The task is to pick out, from 10 crystals that contain tin, a crystal whose maximum zone-centre phonon frequency without LO shift is 1517.6 cm⁻¹ within 30.0 cm⁻¹. Candidates are run one after another with PET-OMAD-S in UPET 0.3.1. The mean atomic mass of each candidate is already known:

| candidate | mean atomic mass (u) |
|---|---|
| PtSnTe4 (P2/m) | 137.36 |
| Cs2SnPbI6 (P4/m) | 135.31 |
| Si4Sn5C7 (P3m1) | 49.37 |
| SiSn3S8 (R-3m) | 53.39 |
| BeSnAs2 (I-42d) | 69.39 |
| CdSnN2 (R3m) | 64.78 |
| Zn4SiSn3As8 (C2) | 77.82 |
| PtSn (NiAs type) | 156.90 |
| GeSnSb4S8 (Cm) | 66.78 |
| SnO2 (C222_1) | 50.24 |

In earlier results for crystals that contain tin, a lower maximum zone-centre phonon frequency without LO shift was mostly found together with a higher mean atomic mass. This steers the choice.

Began with GeSnSb4S8 and got 296.1 cm⁻¹.

That is below the target. Moved to a lower mean atomic mass with SnO2, at 50.24 u. Result: 914.5 cm⁻¹.

The value is too low, so the next pick has a lower mean atomic mass. Si4Sn5C7, with 49.37 u, gives 1515.0 cm⁻¹.

This is the crystal sought (target 1517.6 cm⁻¹). Search stopped after three runs.